## Which pressure gives WSiO5 (I4mm) the wanted volume per atom

The target is a volume per atom of 14.159 Å³ for WSiO5 (I4mm), with a tolerance of 0.090 Å³. The setting varied is pressure. Each run is a PBEsol calculation in SIESTA. Runs are available only at 0, 5, 10, 15 and 20 GPa.

The first calculation is done at 0 GPa. It gives 14.863 Å³. The last result was too high. The choice of the next setting follows from the fact that pressure lowers the volume per atom. That setting is 5 GPa. It yields 14.400 Å³.

The last step went the right way but not far enough. The next run is at 10 GPa, further on. It gives 13.970 Å³. Between 5 GPa and 10 GPa there is no further setting. The target of 14.159 Å³ lies between their two results. Each misses it by more than the tolerance. The closer is 10 GPa, giving 13.970 Å³. A linear estimate places the target near 7.8 GPa.